To find the share of In replaced by Al at which InP (zinc blende) has a Debye temperature of 291.4 K, within 10.0 K, a series of PBEsol calculations was run in VASP. Runs can be performed at 0, 25, 50, 75 and 100 %, and at no settings in between.

We start at 75 %, where the calculation yields 438.1 K.

The first value lies above the target, but with only one point the direction is unclear. A second run at 100 % gives 535.5 K.

Since the change was in the wrong direction, the next calculation goes to the other side, to 50 %, and gives 375.6 K.

According to a straight line through the previous two runs, the target lies at about 24 %. At 25 %, the setting closest to this, the calculation gives 329.9 K.

From the last two runs, a linear estimate puts the target at about 4 %. The closest setting available is 0 %, and there the result is 292.8 K.

That value is close enough to the target of 291.4 K, and no further runs are needed.

All runs are collected in the following table in the order in which they were carried out.

| share replaced (%) | elastic Debye temperature (K) |
|---|---|
| 75 | 438.1 |
| 100 | 535.5 |
| 50 | 375.6 |
| 25 | 329.9 |
| 0 | 292.8 |